Finding the pressure that gives BAs (zinc blende) a chosen entropy at 298 K

We want the pressure at which BAs (zinc blende) has an entropy at 298 K of 15.38 J/(K·mol of atoms), within 0.05 J/(K·mol of atoms). To find it, runs are made with PBE in VASP. The choice of settings is limited to 0, 3, 6, 9 and 12 GPa, and no further values can be calculated.

At 0 GPa, the starting point, the result is 16.02 J/(K·mol of atoms). With the first setting already at the limit of the range and its result too high, every remaining candidate lies on one side. Next in line is 3 GPa, with a result of 15.72 J/(K·mol of atoms). Drawing a straight line through the last two results, we expect the target at about 6.4 GPa. The nearest setting we can use is 6 GPa. It gives 15.46 J/(K·mol of atoms). We are closer but not yet there. A run further on, at 12 GPa, yields 15.02 J/(K·mol of atoms). The target lies between the results at 6 GPa and at 12 GPa, so the next run is at 9 GPa, between the two. It gives 15.22 J/(K·mol of atoms). Since 6 GPa and 9 GPa are adjacent settings whose results lie on opposite sides of 15.38 J/(K·mol of atoms), and neither is close enough, no setting satisfies the tolerance. The best available is 6 GPa, which gives 15.46 J/(K·mol of atoms). Linear interpolation suggests the target would lie at about 7.0 GPa.